The question is at which biaxial strain in the (001) plane the strain normal to the plane of MgHg3SeS3 (Pm) equals -2.25 %, to within 0.20 %. It is answered by SevenNet-0 calculations carried out in SevenNet 0.13.0. Runs are available only at the following settings: -2, -1, +1 and +2 %.

The first run is made at -2 % and gives 2.30 %. As a crystal that is stretched in a plane usually gets thinner across it, a value that is too high indicates on which side to continue. The next run uses -1 % and yields 1.17 %. The last two results, joined by a straight line, put the target near +2.0 %. The run is made at +2 %, the closest available setting, and gives -2.32 %. This is within the tolerance, and the search ends.

The following table lists the runs above in the order in which they were made.

| strain (%) | normal strain (%) |
|---|---|
| -2 | 2.30 |
| -1 | 1.17 |
| 2 | -2.32 |